The question was which of 10 crystals that contain indium had a minimum direct gap of 3.038 eV, within 0.060 eV. It was answered by LAK calculations in VASP 6.6.1, one candidate after another. The structures used here had first been relaxed with PBEsol.

The mean atomic mass was available for all candidates before the search and is shown in the following table.

\begin{tabular}{lrr}
\hline
candidate & structure & mean atomic mass (u) \\
\hline
YGa2InO6 & P-3m1 & 44 \\
Al2GaInN4 & P3m1 & 37 \\
In2CuPS2 & I-4m2 & 65 \\
ScGaInN3 & P3m1 & 45 \\
Ba2TaInO6 & P4/mmm & 67 \\
AlIn2P3 & I-4m2 & 58 \\
GaInN2 & R-3m & 53 \\
Al4GaInN6 & Cm & 31 \\
AlIn2AsP2 & I-4m2 & 66 \\
AlInAs2 & P-4m2 & 73 \\
\hline
\end{tabular}

Among crystals that contain indium, a higher mean atomic mass mostly went with a smaller minimum direct gap in earlier results, and the search made use of this.

1. Ba2TaInO6 was taken as the first candidate. Its minimum direct gap was 2.586 eV.
2. This was too low, so a crystal with a lower mean atomic mass came next: AlIn2P3, with a mean atomic mass of 58 u. It gave 2.416 eV.
3. AlIn2P3 did not follow the rule of thumb, and its result lay further from the target. The mean atomic mass was thus not all that counted, and the search went on. To raise the value, a lower mean atomic mass was needed. YGa2InO6, with a mean atomic mass of 44 u, came next and gave 3.078 eV.

This crystal satisfied the target within the tolerance, and no further candidates were checked.